Of 10 crystals that contain lead, which reaches a band gap of 1.5 eV (tolerance 0.1 eV)? Each candidate is calculated in turn with HSE03 in VASP. The structures used here were first relaxed with PBEsol. Candidates with their known mean atomic mass:

```
candidate                  mean atomic mass (u)
Cs2SnPbI4Br2 (Pmmm)                         126
HfPbO3 (cubic perovskite)                    87
MgPbSeS (P3m1)                               86
Cs2Pb2Br3Cl3 (P-4m2)                        103
PbTiO3 (cubic perovskite)                    61
SrTi2PbO6 (P4/mmm)                           49
ZrTiSnPbO6 (Pmm2)                            56
CdPbTeSe (P3m1)                             132
SnPb6S7 (R-3)                               113
CsKPbO3 (P2_1/m)                             71
```

Among crystals that contain lead, those with a higher mean atomic mass have mostly had a smaller band gap in earlier results. The choice follows this trend.

1. The first candidate, ZrTiSnPbO6, gives 2.4 eV.
2. A higher mean atomic mass should lower the result. Candidate MgPbSeS (86 u) gives 1.5 eV.

That matches the target within tolerance. The search ends with this crystal.